The question here is which thickness of a film with (0001) faces brings the electron affinity of TiZnO3 (R-3) to 2.64 eV, within 0.01 eV. We answer it with PBE+U calculations in SIESTA. For the geometry, an earlier relaxation with r2SCAN was used. Runs are possible at 4.6, 9.2, 13.8 and 18.4 Å, and at no other settings.

At 18.4 Å, the first calculation comes out at 2.68 eV.

The opening run sat at one end of the range of settings, and its value was too high. With only one direction left to explore, we move to 9.2 Å, which produces 2.64 eV.

This is close enough to the target of 2.64 eV, and the search stops.